At which biaxial strain in the (001) plane does the volume per atom of BaTaO3 (cubic perovskite) reach 13.04 Å³, within 0.03 Å³? PBEsol calculations in VASP 6.6.1 answer this. The accessible settings are limited to -3, -2, -1 and 0 %.

Run one, at 0 %: 13.61 Å³. So far the result is too high. Because stretching a crystal usually gives it more volume, the search moves to -1 %. The result there is 13.42 Å³.

A straight line through the two latest results meets the target near -3.0 %, so the next run uses -3 % and gives 13.03 Å³. The result lies close enough to 13.04 Å³, within the tolerance, and the search is complete.

The runs, in the order performed, are as follows.

```
strain (%),volume per atom (Å³)
0,13.61
-1,13.42
-3,13.03
```